## Tuning the uniaxial stress of Cu3Ag3Sn2 (Pm) by strain along [010] under uniaxial stress

The uniaxial stress of Cu3Ag3Sn2 (Pm) is to reach 0.82 GPa, within 0.10 GPa, by choice of the strain along [010] under uniaxial stress. Runs use LDA in VASP 6.6.1. The available settings are limited to -1.5, -0.75, +0.75 and +1.5 %.

First run at +1.5 %: 1.55 GPa.

So far the result is too high, and because more stretching needs more tensile stress, the search moves to +0.75 %: 0.81 GPa.

That is close enough to the target, so the search stops here.